For Zn4Te3S (P-43m), the biaxial strain in the (001) plane is sought at which the band gap equals 1.842 eV, with a tolerance of 0.006 eV. The values are obtained from calculations with HSE06@PBE in GPAW. The crystal structures used in these calculations had previously been relaxed with PBEsol. Calculations can be performed only at the following settings: -2.4, -1.6, -0.8 and 0 %.

At 0 %, the first run produces a value of 1.955 eV.

Because the initial run employed an extreme setting and its result exceeded the target, the search can continue in one direction only. The setting -1.6 % is taken next and yields 1.881 eV.

A straight line through the last two runs reaches the target at about -2.44 %. The nearest available setting is -2.4 %, which gives 1.841 eV.

This value lies within the tolerance, and the search concludes.